Target: a minimum direct gap of 1.42 eV, within 0.10 eV. Candidates: 12 crystals of space group R-3m. Each is calculated with revPBE in GPAW, one at a time. All structures had first been relaxed using PBE.

The candidates and their known mean atomic mass are listed here.

```
candidate  mean atomic mass (u)
AlCuO2                    30.63
BaSrF4                    50.16
BaMgC2O6                  28.17
NaInF4                    35.63
Cs2O                      93.94
Pb2SeS                   131.36
Ag2BrCl                   82.77
AlAgO2                    41.71
NaAlO2                    20.49
NaYS2                     44.00
NaInCl4                   46.60
NaInBr4                   76.24
```

Earlier data on crystals of space group R-3m show a trend. A higher mean atomic mass mostly comes with a smaller minimum direct gap. We start with Cs2O, which gives 1.15 eV. Too low. Next is Ag2BrCl, whose mean atomic mass is lower at 82.77 u. The result is 0.87 eV. The result for Ag2BrCl moved away from the target, against the rule of thumb. The mean atomic mass is not all that counts. The search continues. To bring the value up, a crystal with a lower mean atomic mass is chosen. This is NaInBr4 (76.24 u), which gives 1.37 eV. This crystal is the one that was looked for.